One at a time, candidates from 14 films that contain indium are calculated with PBE in the unnamed plane-wave code, until one shows a surface energy of 1.071 J/m² within 0.030 J/m².

Earlier calculations give the mean nearest-neighbour distance of each candidate, as listed below.

```
candidate        crystal structure    film  mean nearest-neighbour distance (Å)
In2CO(11-20)                   R3m   9.2 Å                               2.1606
AlIn6(001)                    C2/m   9.4 Å                               3.1779
MgIn3(100)                  I4/mmm   6.9 Å                               3.2355
ScInCdO4(11-20)                R3m   7.0 Å                               2.0825
MgAlInO4(11-20)                R3m   8.3 Å                               1.9271
InBi(11-20)              NiAs type   8.7 Å                               3.1528
In2MoO6(001)              P4_2/mnm  19.3 Å                               1.9777
AlGa4InN6(010)                  Cm   4.9 Å                               1.8935
Ga4InSb5(11-20)                R3m   4.5 Å                               2.6650
Ga3InP4(11-20)                P3m1   5.9 Å                               2.3782
AlGaInAs3(010)                Imm2   4.2 Å                               2.4633
GaIn4As5(100)                 Imm2   6.5 Å                               2.5971
YScAlInN4(010)                  Cm   7.0 Å                               1.9827
InTlP2(11-20)                  R3m  10.7 Å                               2.5798
```

The choice is guided by a trend seen in earlier results for films that contain indium: those with a larger mean nearest-neighbour distance mostly show a lower surface energy. First, Ga4InSb5(11-20) is calculated. Its surface energy is 0.319 J/m². Too low, so AlGa4InN6(010) is tried next, with a smaller mean nearest-neighbour distance of 1.8935 Å. Its result is 1.625 J/m². A linear estimate places the target at a mean nearest-neighbour distance of about 2.2208 Å. The nearest candidate still available is In2CO(11-20), with 2.1606 Å, and its result is 0.876 J/m². On a straight line through the two latest results, the target corresponds to a mean nearest-neighbour distance near 2.0911 Å. Next is ScInCdO4(11-20), the closest of those left at 2.0825 Å. It gives 0.894 J/m². The value falls short of the target. Next is MgAlInO4(11-20), which has a smaller mean nearest-neighbour distance (1.9271 Å), and it gives 1.133 J/m². By a linear estimate from the last two results, the target lies near a mean nearest-neighbour distance of 1.9674 Å. The closest remaining candidate is In2MoO6(001) (1.9777 Å), which gives 1.065 J/m². This crystal is the one that was looked for, so the search ends after six runs.